## Finding the biaxial strain in the (0001) plane that gives ZnSe (P6_3mc) its wanted density

Calculations with SevenNet-0 in SevenNet tell us at which biaxial strain in the (0001) plane the density of ZnSe (P6_3mc) equals 4.835 g/cm³ within 0.010 g/cm³. The available runs use 0, +1.2, +2.4 and +3.6 %, and nothing lies in between.

We start at 0 % and obtain 5.062 g/cm³. At this point the value is too high. The next run uses +1.2 %, because stretching a crystal usually lowers its density, and it gives 4.985 g/cm³. A linear estimate from the last two runs puts the target near +3.5 %. We run the nearest available setting, +3.6 %, and obtain 4.834 g/cm³. This lies within the tolerance, so the search stops after three runs.

We now gather the runs described so far into one table, keeping the order in which they are carried out.

```
strain (%),density (g/cm³)
0,5.062
1.2,4.985
3.6,4.834
```